Which of the crystals that contain copper has the density of states near the Fermi level we want

Which of these 11 crystals that contain copper has a density of states near the Fermi level of 0.672 states/eV per atom, within 0.020 states/eV per atom? We find out by calculating density of states near the Fermi level for one candidate after another with PW91 in FLEUR MaX-R8.1. The geometries come from an earlier relaxation with r2SCAN.

For guidance, this is the known mean atomic mass of each candidate:

```json
[
  {"candidate": "CsCu4Se3 (P4/mmm)", "mean atomic mass (u)": 78.00},
  {"candidate": "AlCu (P-1)", "mean atomic mass (u)": 45.26},
  {"candidate": "NaCu4Se3 (P4/mmm)", "mean atomic mass (u)": 64.26},
  {"candidate": "Al4CuRh (Cmmm)", "mean atomic mass (u)": 45.73},
  {"candidate": "CuPbS2 (P4/mmm)", "mean atomic mass (u)": 83.72},
  {"candidate": "Al2Cu (I4/mmm)", "mean atomic mass (u)": 39.17},
  {"candidate": "CuPbTe2 (P4/mmm)", "mean atomic mass (u)": 131.49},
  {"candidate": "Ca2CuO3 (Immm)", "mean atomic mass (u)": 31.95},
  {"candidate": "KCu4Se3 (P4/mmm)", "mean atomic mass (u)": 66.27},
  {"candidate": "InCu3Ag2Sn2 (Pm)", "mean atomic mass (u)": 94.83},
  {"candidate": "CuPbSe2 (P4/mmm)", "mean atomic mass (u)": 107.17}
]
```

Here's a helpful pattern: among crystals that contain copper, the mean atomic mass and the density of states near the Fermi level tend to rise together. A higher mean atomic mass mostly means a higher density of states near the Fermi level.

First up is CsCu4Se3: 0.455 states/eV per atom.

This is too low. A crystal with a higher mean atomic mass is next. This is CuPbTe2, with a mean atomic mass of 131.49 u. It gives 0.661 states/eV per atom.

CuPbTe2 comes out at 0.661 states/eV per atom, within range of 0.672 states/eV per atom. We're done after two runs.